### Finding the pressure that gives Ca3H2I4 (I4/mmm) a target lattice parameter c

This search looks for the pressure at which Ca3H2I4 (I4/mmm) reaches a lattice parameter c of 7.92 Å, within 0.03 Å. I ran the calculations with r2SCAN in GPAW 26.7.0. Only the settings 0, 1.5, 3 and 6 GPa are open to me for calculations.

Starting point: 0 GPa, result 8.59 Å. The value so far is too high. Since pressure usually shortens the lattice parameters, I moved to 3 GPa, which gave 8.19 Å. From a straight line through the last two runs I expected the target near 5.0 GPa. The run at 6 GPa, the nearest setting, gave 7.93 Å. The result lies within the tolerance of the target, so no further runs are needed.